A target transverse speed of sound among crystals of space group Pm-3m that contain nitrogen

Which of 11 crystals of space group Pm-3m that contain nitrogen has a transverse speed of sound of 6.2 km/s, within 0.1 km/s? We calculate the transverse speed of sound for one candidate at a time with PBE in Quantum ESPRESSO.

Known values of the mean nearest-neighbour distance from earlier calculations are given for all candidates in the table below.

| candidate | mean nearest-neighbour distance (Å) |
|---|---|
| Hf4C3N | 2.313 |
| YTi3N4 | 2.217 |
| Sc3AlN4 | 2.215 |
| Ti4CN3 | 2.133 |
| Zr3NbN4 | 2.275 |
| ZrHf3N4 | 2.279 |
| ScIn3N4 | 2.334 |
| Nb4CN3 | 2.217 |
| Sc3GaN4 | 2.235 |
| LuY3N4 | 2.433 |
| ScGa3N4 | 2.176 |

Earlier results for crystals of space group Pm-3m that contain nitrogen suggest a rule. Those with a larger mean nearest-neighbour distance mostly show a lower transverse speed of sound, and this steers the choice. First we calculate YTi3N4: the transverse speed of sound is 5.4 km/s. The value is too low. Ti4CN3, with a smaller mean nearest-neighbour distance of 2.133 Å, comes next and gives 6.2 km/s. This crystal meets the target of 6.2 km/s, and the search stops here.